**Screening of crystals of space group I-4m2 for a chosen effective electron mass**

Here the question is which of 9 crystals of space group I-4m2 reaches an effective electron mass of 0.172 mₑ within 0.010 mₑ, answered by calculating one candidate at a time with AM05 in SIESTA.

Earlier calculations provide the band gap of each candidate, as given in the table below.

```
candidate	band gap (eV)
Mg4PNCl2	1.49
Zn5TeSe2S2	1.21
Zn4CdO5	0.50
NaLiLu2O4	3.99
Mg4AsNCl2	1.14
NaLu2AgO4	0.40
MgZn4O5	1.24
ScTaO4	2.61
Mg4SbNCl2	0.49
```

The choice of candidates was guided by earlier results for crystals of space group I-4m2, in which those with a larger band gap mostly show a larger effective electron mass.

Calculation starts with MgZn4O5, which gives 0.199 mₑ.

The value lies above the target. The search therefore moves to Mg4AsNCl2, whose band gap of 1.14 eV is smaller, and obtains 0.191 mₑ.

Too high. A crystal with a smaller band gap is chosen, Mg4SbNCl2 (0.49 eV), and gives 0.168 mₑ.

This crystal is therefore the one sought, and the search ends here.